Aim: find among 13 crystals of space group I4mm that contain oxygen one whose elastic constant C13 is 74.0 GPa, within 2.0 GPa. Candidates are run one by one with SevenNet-l3i5 in SevenNet 0.13.0.

Values of mean nearest-neighbour distance already calculated for the candidates:

```
candidate  mean nearest-neighbour distance (Å)
Sr3FeWO7                                  2.12
Sr3ZrRuO7                                 2.17
Sr3HfSnO7                                 2.19
KLaIrO4                                   2.14
CsLaIrO4                                  2.19
CaLaAlO4                                  2.07
NaLaTiO4                                  2.07
LaAlPbO4                                  2.12
BaSrIrO4                                  2.20
LaTiAgO4                                  2.07
SnPbTeO2                                  2.43
Sr3NbAlO7                                 2.10
NaLaIrO4                                  2.09
```

Earlier results for crystals of space group I4mm that contain oxygen show that those with a larger mean nearest-neighbour distance mostly have a lower elastic constant C13, which guides the choice here.

1. Starting with Sr3ZrRuO7: 80.2 GPa.
2. Too high. Moving to a larger mean nearest-neighbour distance, we try Sr3HfSnO7 (2.19 Å), which gives 74.6 GPa.

This is the crystal we were looking for, so the search stops here.